## Finding the pressure at which BeO (wurtzite) reaches a set density

The aim is the pressure at which the density of BeO (wurtzite) comes to 3.015 g/cm³, within 0.010 g/cm³. The runs use PET-OMat-S in UPET 0.3.1. Calculations are available only at 0, 5, 10 and 20 GPa.

The first run, at 20 GPa, gives 3.195 g/cm³.
It is known that pressure raises the density. The value so far is too high, so the search continues with 5 GPa, which yields 3.011 g/cm³.
The value falls within the tolerance, and no further runs are needed.
An interpolation between runs puts the setting for exactly 3.015 g/cm³ near 5.33 GPa.